Tuning the strain normal to the plane of ScInO3 (P3m1) through the biaxial strain in the (11-20) plane

At which biaxial strain in the (11-20) plane does the strain normal to the plane of ScInO3 (P3m1) reach 2.6 %, to within 0.2 %? Calculations with PBEsol in GPAW 26.7.0 answer the question. The available runs cover -2.4, -1.2, +1.2 and +2.4 % and nothing in between.

We start at +2.4 % and obtain −2.2 %.

It is known that a crystal that is stretched in a plane usually gets thinner across it. With the current value too low, the search moves to +1.2 % and obtains −1.1 %.

A straight line through the last two runs reaches the target at about −2.8 %. The nearest available setting is −2.4 %, which gives 2.5 %.

This lies close enough to the target to end the search.